# Locating the target ionisation energy in a screen of films that contain arsenic

We look for a crystal among 9 films that contain arsenic with an ionisation energy of 5.215 eV, to within 0.020 eV. Each run covers one candidate, with PBE in VASP 6.6.1.

For each candidate, the mean nearest-neighbour distance from earlier calculations is listed below.

| candidate | crystal structure | film | mean nearest-neighbour distance (Å) |
|---|---|---|---|
| GaIn2SbAs2(010) | Imm2 | 13.1 Å | 2.591 |
| Ga5SbAs2P2(11-20) | R3m | 6.1 Å | 2.435 |
| Al5Ga5As6P4(11-20) | – | 10 Å, P at the surface | 2.420 |
| Al4Sb2AsP(11-20) | R3m | 4.2 Å | 2.467 |
| Al3B2As3P2(11-20) | R3m | 7.5 Å | 2.164 |
| In3Sb2As(100) | Imm2 | 9.2 Å | 2.734 |
| Al3SbAs2(11-20) | P3m1 | 8.3 Å | 2.499 |
| In2AsN(110) | – | 9 Å, N at the surface | 2.324 |
| In5SbAsP3(11-20) | R3m | 6.5 Å | 2.616 |

Earlier results for films that contain arsenic show that those with a larger mean nearest-neighbour distance mostly have a lower ionisation energy. This guides the choice.

The first calculation, for In2AsN(110), gives 4.836 eV. The result is below the target, so the next candidate has a smaller mean nearest-neighbour distance. Al3B2As3P2(11-20), at 2.164 Å, gives 5.223 eV. With the target, 5.215 eV, met, this is the crystal sought. The search ends after two runs.